The question is which of 13 crystals that contain silicon reaches a maximum instantaneous d-shell moment of 1.59 μB, with a tolerance of 0.03 μB. Candidates are calculated individually with PBEsol+DMFT in w2dynamics 1.1.5 on the bands of Quantum ESPRESSO 7.5. Geometries come from a prior relaxation with r2SCAN. DMFT describes the paramagnet at 600 K. Earlier calculations give the maximum lasting d-shell moment for every candidate, as shown in the following table.

```
candidate      structure  max. lasting moment of a d shell (μB)
CoSiGe      half-Heusler                                    0.0
TiTa2Si2          P4/mbm                                    0.1
TiSi           NiAs type                                    0.1
NbWSi2C4            P3m1                                    0.1
NiPd2IrSi4            Pm                                    0.0
NiSiGe            P4/nmm                                    0.0
WMoSi2Ge2           Cmmm                                    0.0
Fe8Si7Ge              R3                                    0.3
TaVSi             P4/nmm                                    0.5
Mo2SiGe             Cmmm                                    0.2
NbW2Si6             Fmmm                                    0.1
NbSi3C4             P3m1                                    0.1
CoNiPd2Si4            Pm                                    0.1
```

Among crystals that contain silicon, a larger maximum lasting d-shell moment has mostly gone with a larger maximum instantaneous d-shell moment in earlier results. The choice of candidates follows this trend. For the first candidate, Mo2SiGe, the maximum instantaneous d-shell moment comes out as 1.75 μB. The result is too high, so the next candidate has a smaller maximum lasting d-shell moment: TiTa2Si2, at 0.1 μB. It gives 1.59 μB. The value falls inside the tolerance. This is the crystal the search was for.